### A search among crystals that contain vanadium for a given longitudinal speed of sound

Calculations with PBE in CP2K, one candidate at a time, are to find which of 11 crystals that contain vanadium has a longitudinal speed of sound of 5.3 km/s within 0.1 km/s.

The following table gives, for each candidate, the mean nearest-neighbour distance obtained in earlier calculations.

\begin{tabular}{lrr}
\hline
candidate & structure & mean nearest-neighbour distance (Å) \\
\hline
VAlFe2 & Heusler & 2.4712 \\
VRu & CsCl type & 2.6078 \\
VMoSi2 & Pmmm & 2.5178 \\
BiVO4 & P2/m & 1.9630 \\
V2W & cubic Laves & 2.6125 \\
TiVSi2 & Pmmm & 2.5566 \\
Nb3V3As2 & R32 & 2.5448 \\
TiVGe2 & Pmm2 & 2.6698 \\
VMn & CsCl type & 2.4946 \\
VZn3 & Cu3Au type & 2.7091 \\
BaVO3 & cubic perovskite & 2.1561 \\
\hline
\end{tabular}

Earlier results for crystals that contain vanadium show that those with a larger mean nearest-neighbour distance mostly have a lower longitudinal speed of sound. The choice of candidate follows this rule.

For Nb3V3As2, the first candidate, the longitudinal speed of sound comes out as 6.2 km/s.

Too high. Moving to a larger mean nearest-neighbour distance, the next candidate is VZn3 (2.7091 Å), which gives 5.3 km/s.

The crystal sought is thus found, its value meeting the target of 5.3 km/s within the tolerance.